## Candidates from crystals that contain silver with a required band gap

Among 12 crystals that contain silver, one with a band gap of 5.7 eV (tolerance 0.1 eV) is sought. Candidates are calculated one after the other with PBEsol0 in VASP. Before these calculations, all structures were relaxed with PBEsol.

The following table lists the candidates together with their known mean atomic mass.

| candidate | mean atomic mass (u) |
|---|---|
| GaAgSeS (Cc) | 72 |
| CdAg2GeSe4 (P1) | 90 |
| AgBiSCl2 (Cmcm) | 84 |
| CsAgCl2 (P4/mmm) | 78 |
| CdAg2GeSe4 (I-4) | 90 |
| Ag2O (Pn-3m) | 77 |
| AlAgCl4 (P-42c) | 46 |
| LiNb2AgO6 (R3) | 40 |
| MgAgHBr2 (P2/m) | 59 |
| Cu3AgO2 (Cmce) | 55 |
| NaAgSe (P4/nmm) | 70 |
| Ag8SO3 (P-42m) | 79 |

Earlier results for crystals that contain silver show that those with a higher mean atomic mass mostly have a smaller band gap. This guides the choice of the next candidate. For AgBiSCl2, the first crystal calculated, the result is 2.6 eV. That is below the target, so we choose AlAgCl4, whose mean atomic mass of 46 u is lower. It gives 5.7 eV. This crystal is the one sought, and the search ends with two runs in total.